At which biaxial strain in the (001) plane does the volume per atom of GaFe2O4 (Imma) equal 10.817 Å³, within 0.020 Å³? Calculations with PBE in the unnamed plane-wave code settle it. Settings are fixed in advance. They are -2.4, -1.2, 0, +1.2 and +2.4 %, and runs are possible at these only.

The opening run uses +2.4 %. It yields 10.904 Å³.

The value so far is too high. It is known that stretching a crystal usually gives it more volume. The next setting is therefore 0 %. It gives 10.705 Å³.

The last two runs suggest, on a straight line, a setting of about +1.4 %. The nearest available one is +1.2 %. At +1.2 %, the value is 10.807 Å³.

This is within the tolerance. The search ends.